Among 13 films that contain tungsten, we look for one with a surface energy of 1.04 J/m² within 0.09 J/m², calculating the surface energy with r2SCAN in the unnamed code for one candidate at a time. Earlier calculations give the mean nearest-neighbour distance of each candidate, as the following table lists.

```
candidate,crystal structure,film,mean nearest-neighbour distance (Å)
Ta5W4Mo(110),P4/mmm,9.1 Å,2.74
Nb2W(001),I4/mmm,19.4 Å,2.77
TaWMo2(010),Cmm2,9.1 Å,2.71
WMoC(001),P2_12_12,18.1 Å,2.09
MgWO4(010),P2/c,5.8 Å,1.84
TiW2(010),Cmmm,20.2 Å,2.68
WN(11-20),WC type,9.9 Å,2.14
NbWO4(100),Cmmm,10.5 Å,1.96
NbW2Mo3(100),C2/m,9.5 Å,2.65
Ti5WC6(100),C2/m,6.4 Å,2.12
Nb2VWO8(010),Cmm2,6.8 Å,1.93
Ta2NbW5(100),I4/mmm,9.0 Å,2.71
In2WO6(001),P4_2/mnm,4.8 Å,1.96
```

The choice follows a trend from earlier results for films that contain tungsten: where the mean nearest-neighbour distance is larger, the surface energy is mostly higher as well.

1. The search starts at Ti5WC6(100), whose surface energy is 1.79 J/m².
2. The value exceeds the target, so we move to MgWO4(010), whose mean nearest-neighbour distance of 1.84 Å is smaller. It gives 0.64 J/m².
3. A straight line through the last two results puts the target at a mean nearest-neighbour distance of about 1.94 Å. Of the remaining candidates, Nb2VWO8(010) comes closest, with 1.93 Å, and gives 1.04 J/m².

This crystal meets the target of 1.04 J/m², and the search stops.